## Selection of a crystal by formation energy from crystals that contain bismuth

To find which of 12 crystals that contain bismuth reaches a formation energy of −0.447 eV/atom to within 0.080 eV/atom, candidates were calculated in turn using PBEsol as implemented in VASP. The volume per atom of each candidate is known from earlier calculations and is listed in the following table.

| candidate | volume per atom (Å³) |
|---|---|
| Cs2CuBiCl6 (P4/mmm) | 29.0 |
| BiSbSe3 (C2) | 27.0 |
| Ta3BiN4O4 (Cm) | 14.2 |
| LiHf2BiO6 (R3) | 12.8 |
| Cs2AuBiI6 (P4/mmm) | 42.8 |
| NaTiSnBiO6 (R3) | 12.2 |
| TiPbBi2O6 (R3) | 14.9 |
| KBa2Bi3O9 (P-3m1) | 15.9 |
| BaCa2PbBiSbS (I4mm) | 32.9 |
| BiH3 (ReO3 type) | 17.9 |
| Mg2CdBi2 (P-3m1) | 28.2 |
| AuPdBi8 (C222) | 28.3 |

For crystals that contain bismuth, earlier calculations indicate that the formation energy is mostly higher where the volume per atom is larger. The search made use of this.

The initial candidate, BiH3, has a calculated formation energy of 0.445 eV/atom. Since the value exceeds the target, the next candidate is NaTiSnBiO6, whose volume per atom is smaller at 12.2 Å³. Its result is −2.070 eV/atom. Drawing a straight line through the last two points suggests a volume per atom of roughly 15.9 Å³, and KBa2Bi3O9, at 15.9 Å³, is the closest candidate left. Its value is −1.718 eV/atom. The search ended without a match. Taken together, the results and the rule that guided the search place the sought crystal at a volume per atom between 15.9 Å³ and 17.9 Å³, yet none of the remaining candidates falls within that interval. The closest value obtained was that of BiH3, at 0.445 eV/atom.